### Screening crystals of space group P-6m2 for a target minimum optical phonon frequency

We search 11 crystals of space group P-6m2 for one with a minimum optical phonon frequency of 220 cm⁻¹, give or take 7 cm⁻¹, running PBE in VASP 6.6.1 for one candidate at a time.

Earlier calculations give the bulk modulus for each candidate, listed in the table below.

```
candidate  bulk modulus (GPa)
HfNbC2                 263.03
Nb2MoCN2               311.21
TaVN2                  323.93
Y2Te2S                  47.39
TaInO2                  97.20
ScAlBi2O6              143.75
Ti2NCl                 137.63
TiWSi2                 168.27
InNi4Sb                143.71
Cs3IBr2                  9.33
Sc4GaIn                 69.32
```

The choice follows a trend from earlier results: in crystals of space group P-6m2, the bulk modulus and minimum optical phonon frequency mostly rise together, so a higher bulk modulus points to a higher minimum optical phonon frequency.

ScAlBi2O6 goes first, with a minimum optical phonon frequency of 44 cm⁻¹.

Since the value is too low, we try TaVN2, which has a higher bulk modulus (323.93 GPa). Result: 218 cm⁻¹.

This crystal is the one the search looks for, so it stops here.